This search seeks the strain along [001] under uniaxial stress for which CoNi3Pt4Si8 (Pm) has a volume per atom of 13.71 Å³, with a tolerance of 0.01 Å³. Each run is a PET-OMat-S calculation performed in UPET. Calculations are available only at the following settings: 0, +0.8, +1.6 and +2.4 %.

The search begins at 0 %, where the result is 13.67 Å³.

So far the value is too low. It is known that stretching a crystal usually gives it more volume. The search therefore moves to +0.8 %, and the result is 13.71 Å³. This is within the tolerance around the target, and no further runs are needed. The search required two runs in total.